Determination of the biaxial strain in the (0001) plane at which SiGe (wurtzite) attains a specified minimum direct gap

The biaxial strain in the (0001) plane at which the minimum direct gap of SiGe (wurtzite) reaches 0.692 eV, within 0.020 eV, is sought. It is determined by calculations with PBEsol in VASP 6.6.1. Calculations are available only at the settings -2.4, -1.6, -0.8 and 0 %.

The initial run is carried out at -0.8 % and gives 0.546 eV. The value is below the target, and the direction of change is not yet known, so -2.4 % is tried next. It gives 0.831 eV. A straight line through the last two runs reaches the target at about -1.62 %. The nearest available setting, -1.6 %, gives 0.688 eV. The tolerance is met, and no further runs are needed. In all, three runs were made.